This study addressed the strain along [001] under uniaxial stress required for a maximum zone-centre phonon frequency without LO shift of 858.61 cm⁻¹ in SnO2 (rutile), within 0.40 cm⁻¹. The maximum zone-centre phonon frequency without LO shift was calculated with rigid-ion Morse using LAMMPS 22 Jul 2025. Only the settings -2, -1, 0, +1 and +2 % were available for the calculations.

The search began at 0 %, which gave 857.36 cm⁻¹. The value so far was too low, so a second calculation was performed at +1 % to determine the direction. This gave 855.38 cm⁻¹. A straight line through the last two runs reached the target at about -0.6 %. The nearest available setting, -1 %, gave 859.52 cm⁻¹. The search ended without a match. The neighbouring settings -1 % and 0 % bracketed the target of 858.61 cm⁻¹, yet both results were outside the tolerance. -1 % came closest, at 859.52 cm⁻¹, and a straight line between the two results reached the target at roughly -0.6 %.